The strain along [100] under uniaxial stress at which AlGa2SbAs2 (Imm2) reaches a desired volume per atom

We look for the strain along [100] under uniaxial stress that brings the volume per atom of AlGa2SbAs2 (Imm2) to 25.080 Å³, within 0.020 Å³, using r2SCAN calculations in VASP 6.6.1. We can compute the crystal only at 0, +0.75, +1.5 and +2.25 %.

The search opens at 0 % with a result of 24.845 Å³. The value so far is too low. Since stretching a crystal usually gives it more volume, the next run moves to +0.75 %, which gives 24.941 Å³. A straight line through the last two runs reaches the target at about +1.84 %. The nearest available setting is +1.5 %, and it gives 25.039 Å³. The direction is right, the distance not yet. At +2.25 %, the value is 25.135 Å³. Between +1.5 % and +2.25 %, which are adjacent settings, the result passes through 25.080 Å³ somewhere, but neither setting lands close enough. +1.5 % gets nearest, at 25.039 Å³. A straight-line estimate places the crossing at about +1.82 %.

For reference, the table gathers all of these runs in the order they happened.

| strain (%) | volume per atom (Å³) |
|---|---|
| 0 | 24.845 |
| 0.75 | 24.941 |
| 1.5 | 25.039 |
| 2.25 | 25.135 |